This search looks among 11 crystals of space group Fm-3m for one whose electronic permittivity is 3.393 within 0.100, calculating candidates one by one with PBEsol in Quantum ESPRESSO 7.5. The candidates and their band gaps, known from earlier calculations, are listed below.

```
candidate   band gap (eV)
Rb2SnCl6            2.427
Cs2TeI6             1.126
Ba2ZnMoO6           2.240
K2PtCl6             1.690
Cs2NaLaBr6          4.323
Sr2ZrTiO6           2.446
Ca6TiO8             3.512
Cs2AgSbBr6          0.640
Na2LiAlH6           2.480
Li3Sb               0.722
Cs2AgSbF6           2.195
```

Earlier results for crystals of space group Fm-3m show that those with a larger band gap mostly have a lower electronic permittivity, and this guided the choice of candidates. For the first candidate, Cs2AgSbBr6, the calculation gives 6.104. Since the result lies above the target, we turn to a crystal with a larger band gap, namely Cs2AgSbF6 (2.195 eV), which yields 3.209. With the result too low, the search moves to K2PtCl6, whose band gap of 1.690 eV is smaller, and obtains 3.441. This crystal therefore meets the target of 3.393, which completes the search after three runs.